Among 11 crystals of four elements, which one has a minimum direct gap of 2.86 eV, within 0.08 eV? To answer this, we calculate the minimum direct gap with WC in GPAW, one candidate after another. Before these calculations, all structures were relaxed with PBE. For every candidate, the mean atomic mass is already known. The table lists it.

```
candidate           mean atomic mass (u)
TiSi2SnO8 (Pmmm)                   29.23
Hg3PbTe2Se2 (Pm)                  152.76
HfAl2PbO6 (P4/mmm)                 53.56
TiZnBi2O6 (Amm2)                   62.72
TiSnPb2O6 (P4/mmm)                 67.70
NaSbTeSe (R3m)                     87.83
Sc2AlGaO6 (Cm)                     28.26
Al2WSnO8 (Cm)                      40.38
In2SiGeO7 (Cm)                     40.21
RbAgGeF6 (P3m1)                    42.22
CsLiTa2O6 (Amm2)                   59.77
```

For crystals of four elements, earlier results indicate that the mean atomic mass and the minimum direct gap tend to move in opposite directions. This informs which candidate to try.

1. A first calculation, for Hg3PbTe2Se2, gives a minimum direct gap of 0.26 eV.
2. Too low. We move to a lower mean atomic mass and select TiZnBi2O6, with 62.72 u. There the value is 2.88 eV.

With this result the target is met. The search ends here.